Calculations with PET-OMAD-S in UPET 0.3.1 are used to identify which of 10 crystals of space group Cmmm has a linear thermal expansion coefficient at 300 K of 8.0 ×10⁻⁶/K, to within 0.3 ×10⁻⁶/K. They are done one candidate at a time. The following table gives the formation energy of the candidates, as obtained in earlier calculations.

```
candidate	formation energy (eV/atom)
TiNbMo2	-0.0743
Li5Mg3	-0.0435
WMo	0.0001
TiMo	-0.0929
NbWMo2	-0.0373
LaYRu4Si4	-0.8950
TiTaAl6	-0.3653
SrCaRu4P4	-0.9583
TaNbAl6	-0.3659
TaW3	-0.0337
```

For crystals of space group Cmmm, earlier results indicate that a higher formation energy mostly goes with a smaller linear thermal expansion coefficient at 300 K, and the choice of candidates is guided by this.

The first candidate is TaNbAl6, and its linear thermal expansion coefficient at 300 K comes out as 13.2 ×10⁻⁶/K. The result exceeds the target. The next candidate therefore has a higher formation energy: TiMo (-0.0929 eV/atom), which gives 7.4 ×10⁻⁶/K. Since the value lies below the target, TiTaAl6 follows, with its lower formation energy of -0.3653 eV/atom. It yields 11.9 ×10⁻⁶/K. After three runs, the search ends without a match. The results so far, together with the rule that guided the search, place the wanted crystal at a formation energy between -0.3653 eV/atom and -0.0929 eV/atom, yet none of the remaining candidates falls within that interval. The closest result was obtained for TiMo, at 7.4 ×10⁻⁶/K.